The formation energy of crystals of space group P4_2/mnm that contain germanium: looking for a match

Which of 12 crystals of space group P4_2/mnm that contain germanium has a formation energy of 0.11 eV/atom, within 0.02 eV/atom? We calculate the formation energy with PBE in VASP, one candidate at a time. Earlier calculations give us a starting point: the volume per atom of each candidate, shown in the table below.

| candidate | volume per atom (Å³) |
|---|---|
| CoGe3 | 17.37 |
| YNi4Ge2 | 14.19 |
| TbV4Ge2 | 16.66 |
| GeO2 | 9.75 |
| ScNi4Ge2 | 13.51 |
| TmFe4Ge2 | 13.97 |
| ErCo4Ge2 | 13.78 |
| PrNi4Ge2 | 14.85 |
| DyFe4Ge2 | 14.17 |
| MnGa2Ge | 16.56 |
| TmCo4Ge2 | 13.73 |
| YCr4Ge2 | 15.40 |

Earlier results for crystals of space group P4_2/mnm that contain germanium show that those with a larger volume per atom mostly have a higher formation energy as well. We use this to guide the choice among the candidates. The search opens with YNi4Ge2, whose calculated formation energy is −0.53 eV/atom. The value lies below the target, so we turn to CoGe3, whose volume per atom of 17.37 Å³ is larger. It comes out at 0.10 eV/atom. So this crystal is the one we were searching for, and we can stop here.